# Crystals of space group P4/mmm: selection by volume per atom

For 10 crystals of space group P4/mmm, the question is which one reaches a volume per atom of 19.94 Å³ within 0.50 Å³. One candidate after another is calculated with r2SCAN, using VASP. Known values of the mean atomic mass for all candidates appear in the table below.

| candidate | mean atomic mass (u) |
|---|---|
| TiAlCu2 | 50.5 |
| ScInP2 | 55.4 |
| Ca2TaSbO6 | 47.9 |
| Ti3CrN4 | 31.5 |
| CsSnIBrCl | 98.8 |
| LuY2AlN | 78.8 |
| Ba2TiSnO6 | 53.7 |
| LuAl2InO6 | 44.0 |
| InH2F | 34.0 |
| Pt2SeO | 121.3 |

Earlier results for crystals of space group P4/mmm show that those with a higher mean atomic mass mostly have a larger volume per atom, and this guides the choice.

1. For the first candidate, TiAlCu2, the volume per atom comes out as 13.56 Å³.
2. Since the result falls short of the target, the next candidate is LuY2AlN, with a higher mean atomic mass of 78.8 u. Its result is 21.05 Å³.
3. Too high a result leads to ScInP2, a candidate with a lower mean atomic mass (55.4 u). The calculation gives 20.07 Å³.

The result matches the target of 19.94 Å³ within the tolerance, so this is the crystal that was looked for.